At which pressure does the density of Si11Ge3 (Imm2) reach 3.083 g/cm³, within 0.009 g/cm³? Answered by Tersoff calculations in LAMMPS. Choice of setting is restricted to 0, 1.5, 3 and 6 GPa.

First run at 0 GPa: 3.040 g/cm³.

Value too low. Because pressure raises the density, the search moves to 3 GPa. Result: 3.134 g/cm³.

A straight line through the last two runs reaches the target near 1.4 GPa. The nearest available setting is 1.5 GPa, which gives 3.088 g/cm³.

This is within tolerance, and the search ends after three runs.